The biaxial strain in the (11-20) plane at which the maximum zone-centre phonon frequency without LO shift of Zn2TeSe (P3m1) attains 198 cm⁻¹, to within 1 cm⁻¹, is to be determined. For this purpose, calculations are carried out with PET-OMat-S using UPET. The settings open to calculation are restricted to -0.75, 0, +0.75 and +1.5 %.

The starting point is -0.75 %, for which 202 cm⁻¹ is found. The first run was made at the outermost setting available, and the value it gave lies above the target. Only settings on one side therefore remain, and the next run is made at +0.75 %, which gives 191 cm⁻¹.

A straight line through the last two runs reaches the target at about -0.20 %. The nearest available setting is 0 %, which gives 196 cm⁻¹. Between -0.75 % and 0 %, which are adjacent among the available settings, the result passes through the target of 198 cm⁻¹. Neither setting, however, gives a value within the tolerance. The nearest value, 196 cm⁻¹, is found at 0 %, and a straight line between the two results meets the target at about -0.25 %.